# Crystals of three elements: finding a crystal by its band gap

Task: pick out, from 11 crystals of three elements, one with a band gap of 4.7 eV (within 0.1 eV). The band gap comes from PBEsol+D3 runs in GPAW, one crystal per run. The calculations used structures already relaxed with a different method, PBEsol. For each candidate we already have the mean atomic mass:

| candidate | structure | mean atomic mass (u) |
|---|---|---|
| AlGa7P8 | P-4m2 | 48 |
| Ga2SbAs | P-4m2 | 84 |
| K4HgP2 | R-3m | 60 |
| AlGa5N6 | Cm | 38 |
| In4Sb3As | Amm2 | 112 |
| Al3InN4 | Pm-3m | 31 |
| CuAuSn2 | P-3m1 | 124 |
| GaAgSe2 | I-42d | 84 |
| SrCO3 | R-3c | 30 |
| AlIn4N5 | C2/m | 56 |
| Si2GeN4 | Imma | 26 |

For crystals of three elements, earlier results link mean atomic mass and band gap. Where the mean atomic mass is higher, the band gap is mostly smaller. That steers the search.

The first candidate is AlGa5N6. Its band gap comes out at 2.3 eV. This is below the target. Next comes SrCO3, whose mean atomic mass is lower: 30 u. It gives 4.7 eV. So this crystal is the one sought. We stop here.